The question addressed by these r2SCAN calculations in VASP 6.6.1 is at which strain along [001] under uniaxial stress the volume per atom of BaRh2As2 (I4/mmm) equals 21.330 Å³, within a tolerance of 0.010 Å³. Only the settings -1, 0, +1 and +2 % were available for the runs.

We start at 0 %, where the calculation yields 21.414 Å³. At this point the result is too high. It is known that stretching a crystal usually gives it more volume. This points the search toward -1 %, where the value is 21.327 Å³. This meets the target of 21.330 Å³ within the tolerance, so the search stops after two runs.